## SnO2 (Pbcn): the share of Sn replaced by Si needed for a wanted volume per atom

Question: what share of Sn replaced by Si gives SnO2 (Pbcn) a volume per atom of 9.85 Å³, within 0.20 Å³? The runs below use PBEsol as implemented in the unnamed plane-wave code. Runs are available at 0, 25, 50, 75 and 100 % and at no other settings.

My first run is at 100 %. It gives 7.71 Å³. My first run used the setting at one end of the range, and its result came out too low. That leaves only settings on one side, so I ran 75 % next, which gives 8.70 Å³. Fitting a straight line to the last two runs, I expect the target near 46 %. The run at 50 %, the nearest option, gives 9.78 Å³. It matches the target of 9.85 Å³ within the tolerance. Search complete.